Among 15 molybdenum-doped crystals, we seek one whose maximum gap near the Fermi level is 0.645 eV within 0.090 eV, calculating candidates one by one with r2SCAN in VASP 6.6.1. Values of the distance to the site's neighbours, known from earlier calculations, are given for each candidate in the table below.

| candidate | crystal structure | defect | mean distance to neighbours (Å) |
|---|---|---|---|
| Si | diamond | Mo-doped, cell of 54 atoms | 2.4472 |
| LuScTa2O8 | P2 | Mo-doped, cell of 24 atoms | 1.9910 |
| ScTaO4 | P2/c | Mo-doped, cell of 24 atoms | 1.9886 |
| Cu2ZnSnSe4 | I-4 | Mo-doped, cell of 32 atoms | 2.4291 |
| Li2TaSbO6 | R3 | Mo-doped, cell of 40 atoms | 1.9686 |
| KVH3 | cubic perovskite | Mo-doped, cell of 40 atoms | 1.9272 |
| VSe | Cmcm | Mo-doped, cell of 32 atoms | 2.6471 |
| LiV2O5 | Pnma | Mo-doped, cell of 32 atoms | 1.7897 |
| MgTe | wurtzite | Mo-doped, cell of 48 atoms | 2.8104 |
| CaWO4 | I4_1/a | Mo-doped, cell of 24 atoms | 1.7810 |
| Al2GaInO6 | R3 | Mo-doped, cell of 40 atoms | 2.0974 |
| InAs | zinc blende | Mo-doped, cell of 32 atoms | 2.4514 |
| ZrO2 | P4_2/nmc | Mo-doped, cell of 24 atoms | 1.9814 |
| LaTaO4 | P2_1/c | Mo-doped, cell of 24 atoms | 1.9835 |
| LuYTa2O8 | C2 | Mo-doped, cell of 24 atoms | 1.8791 |

For molybdenum-doped crystals, earlier results link a larger distance to the site's neighbours with a smaller maximum gap near the Fermi level in most cases, which indicates where to look next. For Mo-doped ScTaO4, the first candidate, the result is 2.448 eV. The value is too high, which points to a larger distance to the site's neighbours. The next candidate, Mo-doped VSe at 2.6471 Å, gives 0.336 eV. The last two results, taken along a straight line, suggest a distance to the site's neighbours of roughly 2.5508 Å. Among the candidates left, Mo-doped InAs with 2.4514 Å is the closest match and gives 0.607 eV. This crystal meets the target of 0.645 eV, so the search ends after three runs.